There are 12 crystals of space group C2/m that contain oxygen to choose from, and the one wanted has a volume per atom of 20.402 Å³, to within 0.200 Å³. Its volume per atom is found by calculations with PBEsol in GPAW 26.7.0, done for one candidate after another. The table below lists the known mean atomic mass for each of the candidates.

```
candidate     mean atomic mass (u)
Sn2OF5                       43.55
ZnCuO2                       40.23
HfSi2GeO8                    36.27
Si3SnO8                      27.58
Sr2MnTeO6                    45.38
La8TeSe2SO8                  77.84
Y4HfTi2SnO14                 44.21
ZnCd2O3                      56.37
GeO2                         34.88
CaV2O6                       26.44
Ge2OF5                       32.03
Pb2OF5                       65.67
```

Earlier results for crystals of space group C2/m that contain oxygen show that those with a higher mean atomic mass mostly also have a larger volume per atom. This was used to guide the choice of candidates.

GeO2 is calculated first, with a result of 9.953 Å³. This is too low, so the next candidate has a higher mean atomic mass: Pb2OF5, with 65.67 u. It gives 15.537 Å³. Since the result is below the target, a crystal with a higher mean atomic mass is chosen next. This is La8TeSe2SO8, whose mean atomic mass is 77.84 u, and it gives 20.416 Å³. Since this lies within the tolerance, this crystal is the one being searched for.